## Choosing from crystals of space group P4/mmm that contain nitrogen on the basis of density

Which of 10 crystals of space group P4/mmm that contain nitrogen has a density of 11.1 g/cm³, within 0.2 g/cm³? The density is calculated for one candidate at a time with PBEsol in the unnamed code. The mean atomic mass of each candidate is already known and is listed below.

| candidate | mean atomic mass (u) |
|---|---|
| Li5MoAs2N | 32.7 |
| ZrNbMo2N4 | 54.0 |
| ZrNbV2N4 | 42.8 |
| ZrZn4As2N2 | 59.0 |
| Zr2HfTiN4 | 58.1 |
| TiInN2 | 47.7 |
| HfNbCN | 74.4 |
| Sc3AlN4 | 27.2 |
| NbV3N4 | 37.7 |
| YInN2 | 57.9 |

Within crystals of space group P4/mmm that contain nitrogen, earlier work shows that a higher density is mostly found together with a higher mean atomic mass, and candidates are chosen accordingly. For Sc3AlN4, the first candidate, the density comes out at 4.3 g/cm³. The result falls short of the target. The next candidate is therefore HfNbCN, whose mean atomic mass is higher at 74.4 u, and it yields 11.0 g/cm³. This crystal meets the target within the tolerance and is the one sought, found after two runs.